For Si2GeSn3N8 (Pm), the biaxial strain in the (010) plane is sought at which a density of 5.102 g/cm³ is obtained, with a tolerance of 0.010 g/cm³. All runs were carried out with PBE in VASP. The set of settings for which runs are possible is limited to -1.6, -0.8, 0, +0.8 and +1.6 %.

A first run at 0 % gives 5.042 g/cm³. It is known that stretching a crystal usually lowers its density. With the value so far too low, -1.6 % was therefore calculated next, giving 5.167 g/cm³. The last two runs define a straight line that meets the target near -0.77 %. The closest setting that can be used is -0.8 %, which gives 5.104 g/cm³. The target value, 5.102 g/cm³, is thus reached within the tolerance, and the search was stopped.

For reference, the full sequence of runs is provided in the table that follows.

| strain (%) | density (g/cm³) |
|---|---|
| 0 | 5.042 |
| -1.6 | 5.167 |
| -0.8 | 5.104 |